Calculations with PBEsol in the unnamed code were used to determine at which strain along [100] under uniaxial stress the density of Cs2Pt3Se2S2 (Fmm2) comes to 7.221 g/cm³, within 0.006 g/cm³. Runs are available at -3, -1.5, 0, +1.5 and +3 % and at no other settings, which means the setting in question can only be one of these.

Starting at 0 %, the calculation gives 7.205 g/cm³.

It is known that stretching a crystal usually lowers its density. With the current value too low, this pointed the search toward -1.5 %, and the run there gave 7.234 g/cm³.

Here the search stops short of success: the target 7.221 g/cm³ lies between the results for -1.5 % and 0 %, with no setting in between, and neither result is within the tolerance. The closer one is -1.5 %, at 7.234 g/cm³, and linear interpolation suggests about -0.8 %.